# Crystals that contain nitrogen: selection by static permittivity

Which of 15 crystals that contain nitrogen has a static permittivity of 19.60, within 2.00? Candidates are calculated one by one with PBEsol in VASP.

For each candidate, band gap is already known from earlier calculations:

| candidate | structure | band gap (eV) |
|---|---|---|
| Li4BrN | R-3m | 1.68 |
| KCNO | Pbcm | 4.72 |
| LuAl3N4 | P3m1 | 2.75 |
| ScAl2InN4 | P-42m | 2.31 |
| Li9P2N | R-3m | 0.94 |
| MgZrN2 | R-3m | 0.99 |
| YAlInN3 | P3m1 | 1.52 |
| Hf2SN2 | P6_3/mmc | 0.80 |
| Li4IN | R-3m | 1.63 |
| MgSnN2 | R-3m | 1.90 |
| Al6PN5 | P31m | 3.15 |
| Al2GaInN4 | P-42m | 1.89 |
| HfSnN2F2 | P-4m2 | 1.61 |
| Y2ScGaN4 | R-3m | 0.50 |
| Zr3Si3N8 | R3 | 2.42 |

Among crystals that contain nitrogen, earlier results link a larger band gap to a lower static permittivity in most cases. The search uses this to pick the next candidate.

Run 1, Li9P2N: 10.84.

This lies below the target. A crystal with a smaller band gap is tried next: Y2ScGaN4, at 0.50 eV. The result is 56.19.

Straight-line estimate for band gap: 0.86 eV. Of the remaining crystals, Hf2SN2 (0.80 eV) comes closest. Result 20.06.

This crystal is the one the search was looking for.